Calculations with PBE in SIESTA determine at which strain along [100] under uniaxial stress the density of Ta2WGe6 (C222) reaches 11.188 g/cm³, to within 0.010 g/cm³. Calculations are available only at -4.5, -3, -1.5 and 0 %.

The first run, at 0 %, gives 11.092 g/cm³. So far the result is too low. Because stretching a crystal usually lowers its density, the search moves to -3 %. The result there is 11.292 g/cm³. The linear estimate from the last two runs is about -1.4 %. The closest setting available is -1.5 %, which gives 11.188 g/cm³. The result lies close enough to 11.188 g/cm³, within the tolerance, and the search is complete.